Tuning the mean nearest-neighbour distance of Y5Si3C (P6_3/mcm) by strain along [1-100] under uniaxial stress

The question is at which strain along [1-100] under uniaxial stress the mean nearest-neighbour distance of Y5Si3C (P6_3/mcm) reaches 2.7660 Å, within 0.0004 Å. We answer it with PBE calculations in the unnamed plane-wave code. Only the settings 0, +1.2, +2.4 and +3.6 % can be used here, so any value in between has to be judged from these runs.

The first run, at 0 %, gives 2.7741 Å. Starting from an extreme setting, the first result was too high. Settings on that side are exhausted by definition, so we move inward to +2.4 %. The result there is 2.7678 Å. A linear estimate from the last two runs puts the target near +3.1 %. We run at +3.6 %, the closest available setting, and get 2.7660 Å. This is acceptably close to the target of 2.7660 Å, so the search is complete.